Using PBE0@PBE in GPAW 26.7.0, runs at several settings of thickness of a film with (110) faces are made until the electron affinity of MgO (rock salt) lies within 0.03 eV of 2.53 eV. All structures come from an earlier relaxation with PBEsol, a different method. At settings other than 4.5, 8.9, 13.4 and 17.9 Å, no runs are possible.

A first calculation at 8.9 Å yields 1.99 eV. Too low so far. A second run at 13.4 Å, needed to see the direction, gives 1.92 eV. Wrong direction: the value moved away from the target, so 4.5 Å is tried on the other side and gives 2.53 eV. That result is close enough to the target of 2.53 eV, and the search stops after three runs.